Calculations with PBEsol in the unnamed code are run on 13 crystals that contain cadmium, one after the other, until one has an elastic constant C33 of 246.67 GPa within 7.00 GPa. Earlier calculations give the formation energy for each candidate. These values are listed below.

<table>
<tr><th>candidate</th><th>structure</th><th>formation energy (eV/atom)</th></tr>
<tr><td>CdCoO2</td><td>R-3m</td><td>-0.727</td></tr>
<tr><td>Zn5CdTe5Se</td><td>P3m1</td><td>-0.408</td></tr>
<tr><td>Sc3ZnGaCdO8</td><td>R3m</td><td>-2.623</td></tr>
<tr><td>MgZn2CdS4</td><td>P3m1</td><td>-0.906</td></tr>
<tr><td>ZnCd3SeS3</td><td>R3m</td><td>-0.652</td></tr>
<tr><td>MgCdO2</td><td>P-4m2</td><td>-1.811</td></tr>
<tr><td>Cd4HgTe5</td><td>I-4</td><td>-0.333</td></tr>
<tr><td>CdAs2</td><td>I4_122</td><td>-0.043</td></tr>
<tr><td>AlGa3Cd4As4S4</td><td>R3m</td><td>-0.500</td></tr>
<tr><td>CdPbO3</td><td>R-3</td><td>-1.001</td></tr>
<tr><td>Cd6SeS5</td><td>P-4m2</td><td>-0.628</td></tr>
<tr><td>Zn2Cd2Te3Se</td><td>P3m1</td><td>-0.398</td></tr>
<tr><td>Cd4HgS5</td><td>I-4</td><td>-0.554</td></tr>
</table>

The choice is guided by earlier results for crystals that contain cadmium. In these, the elastic constant C33 is mostly lower where the formation energy is higher.

The search begins with Zn2Cd2Te3Se. The calculated elastic constant C33 is 90.72 GPa.

The value is below the target, so we pick a lower formation energy. Sc3ZnGaCdO8 has -2.623 eV/atom and gives 251.24 GPa.

This crystal is the one that was looked for.